At what biaxial strain in the (100) plane does the density of WO2F2 (Pmc2_1) reach 4.47 g/cm³, to within 0.01 g/cm³? Calculations with rev-vdW-DF2 in VASP answer the question. Any answer has to come from a short list, since runs are available at -2, -1, 0, +1 and +2 % and nowhere in between.

A first calculation at 0 % comes out at 4.32 g/cm³. At this point the value is too low. It is well established that stretching a crystal usually lowers its density, so −1 % is the sensible next step. It gives 4.39 g/cm³.

On a straight line through the last two points, the target falls at about −2.1 %. The closest setting we can use is −2 %, and it yields 4.47 g/cm³. Close enough to the target of 4.47 g/cm³, that result ends the search.